Target: volume per atom of CoNiRuSi6 (P3m1) equal to 13.385 Å³, tolerance 0.020 Å³. Variable: pressure. Method: PBEsol. Program: the unnamed code. Runs are available only at the following settings: 0, 1.5, 3 and 4.5 GPa.

Run 1, at 3 GPa: 13.163 Å³. The current result is too low. It is known that pressure lowers the volume per atom. Accordingly, 0 GPa is chosen next. Result: 13.376 Å³. The result agrees with the target of 13.385 Å³ within the tolerance. The search is complete after two runs.